The question here is which strain along [001] under uniaxial stress brings the volume per atom of Al4CuRh (I422) to 14.72 Å³ within 0.01 Å³, and we address it with PET-OMAD-S in UPET 0.3.1. Runs were possible at -2, -1, 0, +1 and +2 % and at no other settings, which limits the question to these points.

The first run, at 0 %, gives 14.85 Å³.

The value so far was too high. Because stretching a crystal usually gives it more volume, the next run used -2 %, which gave 14.72 Å³. The result falls within the tolerance, which ends the search after two runs.